# In search of the right share of Hf replaced by Nb: the Debye temperature of HfC (rock salt)

The aim here is to find the share of Hf replaced by Nb at which HfC (rock salt) attains a Debye temperature of 648.83 K, to within 10.00 K. The answer comes from calculations with PBEsol, run in VASP. Calculations are available only at the following settings: 0, 25, 50 and 100 %.

An initial run is made at 25 %, and it gives 601.84 K.

The value falls short of the target. Since one point alone gives no direction, a further run follows at 50 %, yielding 642.97 K.

The result falls within the tolerance, which concludes the search.